Among 8 crystals of four elements, a crystal with a mean nearest-neighbour distance of 1.9931 Å, within 0.0200 Å, was sought. Candidates were calculated one after another using PBEsol in VASP.

For each candidate, the mean atomic mass was known beforehand:

```
candidate,structure,mean atomic mass (u)
AlIn5As4P2,Pmm2,80.2
CoPdSeO,R3m,65.1
TiTaCo2Si2,Pmn2_1,67.1
FeCoBi2O6,R3,62.9
ScAlCdAg,F-43m,73.1
TiSnPb2O6,Imm2,67.7
MnFeNiPt,Pmmm,91.1
TaNbCr2C2,P3m1,67.0
```

For crystals of four elements, earlier results indicated that mean nearest-neighbour distance mostly rose with mean atomic mass, with a higher mean atomic mass giving a larger mean nearest-neighbour distance. Candidates were chosen accordingly.

For the first candidate, TaNbCr2C2, the calculated mean nearest-neighbour distance was 2.0332 Å. Since the last result exceeded the target, CoPdSeO was tried next, as its mean atomic mass of 65.1 u was lower. It gave 2.0511 Å. With CoPdSeO, the value went the wrong way despite the rule of thumb, so mean atomic mass was not the only factor. The search was continued. To bring the value down toward the target, FeCoBi2O6 was taken next for its lower mean atomic mass of 62.9 u. The result was 2.0063 Å. Its result lay close enough to the target of 1.9931 Å, so this was the crystal that was looked for.